The question is this. At which biaxial strain in the (0001) plane does the volume per atom of Ga2TeSe (P3m1) reach 26.938 Å³, within 0.070 Å³? Calculations with r2SCAN+D3(BJ) in VASP will answer it. Only the settings -1.6, -0.8, 0, +0.8 and +1.6 % can be computed. Values between them are not available.

We begin at +1.6 %. The result is 27.998 Å³.

The current value is too high. We recall that stretching a crystal usually gives it more volume. This points to 0 % as the next setting, and the calculation gives 27.380 Å³.

A straight line through the last two runs reaches the target at about −1.14 %. The nearest available setting is −0.8 %. It gives 27.064 Å³.

The last step went the right way, but not far enough. The next run is at −1.6 %, further on. It gives 26.722 Å³.

No available setting meets the target. The results for −1.6 % and −0.8 % enclose 26.938 Å³, yet both fall outside the tolerance. Of these, −0.8 % comes nearest, with 27.064 Å³. Linear interpolation places the target at about −1.09 %.

The runs described so far are gathered in the table below, in their original order.

| strain (%) | volume per atom (Å³) |
|---|---|
| 1.6 | 27.998 |
| 0 | 27.380 |
| −0.8 | 27.064 |
| −1.6 | 26.722 |